The aim was to find the strain along [001] under uniaxial stress at which the volume per atom of BaSrTi2O6 (Pmm2) reached 12.55 Å³, within 0.01 Å³. Each run was an SCAN calculation in VASP. The calculations could be set up only at the following settings: 0, +0.8, +1.6 and +2.4 %.

The first run, at 0 %, gave 12.42 Å³. At this point the result was too low. It is known that stretching a crystal usually gives it more volume, so the search moved to +0.8 %. This gave 12.48 Å³. A straight line through the last two runs reached the target at about +1.73 %. The nearest available setting was +1.6 %, which gave 12.55 Å³. This met the target within the tolerance. In all, three runs were made.